Calculations with HSE06 in the unnamed code are used to find which of 15 crystals of four elements has a mean nearest-neighbour distance of 2.083 Å to within 0.020 Å, treating one candidate at a time. Values of mean atomic mass, already available for each candidate, are as follows.

```
candidate,structure,mean atomic mass (u)
CoNi2RuSi8,R-3m,41.84
BaCaTi2O6,Pmm2,36.91
SrSc2TiO6,P4/mmm,32.14
ZnBeTeSe,P222_1,70.24
SiGe2Sn3N8,Cm,45.82
AlGa4InN6,Cmmm,42.06
ScInB2O6,R-3,27.74
Y2ScAlO6,C2/m,34.57
Cu2ZnSnS4,I-42m,54.93
Ti4ZnPbN2,P-6m2,61.51
LiLuRhSb,F-43m,101.64
Al6SbAsP4,C222,40.21
Mg2ZnCdO4,P3m1,36.30
TaNb3CN3,P3m1,64.21
Ba2NbGaO6,P4/mmm,53.33
```

The choice of the next candidate is guided by earlier results for crystals of four elements, in which a higher mean atomic mass is mostly accompanied by a larger mean nearest-neighbour distance.

The first calculation concerns Mg2ZnCdO4. Its mean nearest-neighbour distance comes out at 1.993 Å.

The result lies below the target. Moving to a higher mean atomic mass, the next candidate is AlGa4InN6 (42.06 u), which gives 2.072 Å.

This satisfies the tolerance, so the crystal is the one sought. The search required two runs in total.